To find which of 13 crystals of space group Cm that contain sulfur reaches a minimum direct gap of 1.535 eV (within 0.030 eV), I calculated candidates one after the other using PBEsol in GPAW 26.7.0. Relaxation of the structures was done earlier, with PBE+D3(BJ).

Below is the mean atomic mass of each candidate, which was known beforehand.

```
candidate  mean atomic mass (u)
Mo4SeS7                    57.3
W3MoSe4S4                  91.0
W2SeS3                     90.5
Hf3Se2S4                   91.3
WMoSeS3                    75.8
Hf2Se3S                   104.3
WMo2Se3S3                  78.8
WMoSe2S2                   83.6
WMo2S6                     63.1
W4SeS7                     86.6
W4Se7S                    110.0
W2MoSe3S3                  88.5
HfPtSe3S                  107.1
```

The guide here was a trend from earlier results for crystals of space group Cm that contain sulfur, in which a higher mean atomic mass mostly comes with a smaller minimum direct gap. I started with W2SeS3, which gave 1.487 eV. That is too low, so the next candidate needed a lower mean atomic mass: W2MoSe3S3, with 88.5 u. It gave 1.516 eV. That matches the target of 1.535 eV, so the search among the crystals ended here after two runs.